**Data on VO2 (P4_2/mnm): surface energy versus thickness of a film with (100) faces**

This section follows a search for the thickness of a film with (100) faces that brings the surface energy of VO2 (P4_2/mnm) to 0.84 J/m², with a tolerance of 0.01 J/m², based on PBEsol runs in VASP 6.6.1. Runs are available at 4.5, 6.8, 9.1 and 11.3 Å and at no other settings, which means the setting in question can only be one of these.

Starting at 9.1 Å, the calculation gives 0.71 J/m². This is too low, and since one run alone does not show which way to go, a second run is made at 4.5 Å, giving 0.84 J/m². Since the value is within the tolerance, the search ends at this run, having used two runs in total.